The task is to find the biaxial strain in the (001) plane at which Ba2LaCu3O7 (Pmmm) has a density of 6.85 g/cm³, give or take 0.01 g/cm³. We use PET-OMAD-S in UPET and try one setting after another. Only -1.5, 0, +1.5 and +3 % are available as settings for the runs, and any answer must be chosen from among them.

We begin with a first run at 0 %, which gives 6.74 g/cm³.

Because the current value is too low, we need to push it the other way. Here a basic physical fact helps: stretching a crystal usually lowers its density. Following it, we choose -1.5 % and obtain 6.85 g/cm³.

The result lies within the tolerance, which means the search is finished. Reaching 6.85 g/cm³ took two runs.